Searching crystals that contain strontium for a target longitudinal speed of sound

Using SevenNet at the SevenNet-0 level, I search 14 crystals that contain strontium for a longitudinal speed of sound of 7.424 km/s, with a tolerance of 0.200 km/s, calculating one candidate at a time. The mean atomic mass is already known for every candidate and is listed below.

```
candidate   structure  mean atomic mass (u)
BaSrCuWO6         I-4                    57
Sr2TiNbO6      P4/mmm                    41
Sr2ZrRuO6      P4/mmm                    46
Sr3Bi4           Fdd2                   157
SrCaPt3O8         R3m                    65
Sr2ZrHfO6        C2/m                    54
SrHf2PbO6        Amm2                    75
SrCaTa2O6        Amm2                    59
Sr2MgSb2       Cmc2_1                    89
Sr2NbRuO6      P4/mmm                    47
SrPb3O4         Pm-3m                    97
SrZrAl2O6      P4/mmm                    33
Ba3SrCa2O6      P-62m                    56
KSrTi2O6       P4/mmm                    32
```

In earlier results for crystals that contain strontium, candidates with a higher mean atomic mass mostly showed a lower longitudinal speed of sound. I choose the next candidate accordingly. I begin with Sr2ZrHfO6 and find a longitudinal speed of sound of 6.475 km/s. The result falls short of the target. I therefore choose SrZrAl2O6, whose mean atomic mass is lower at 33 u, and obtain 8.109 km/s. A linear estimate from the last two points gives a mean atomic mass of about 42 u. I therefore calculate Sr2TiNbO6, with 41 u the closest remaining, and get 7.174 km/s. I conclude the search after three runs without finding the wanted crystal. The search rule, together with the computed values, places the required mean atomic mass between 33 u and 41 u, and none of the candidates not yet tried lies there. Of all results, the value for Sr2TiNbO6, 7.174 km/s, came closest.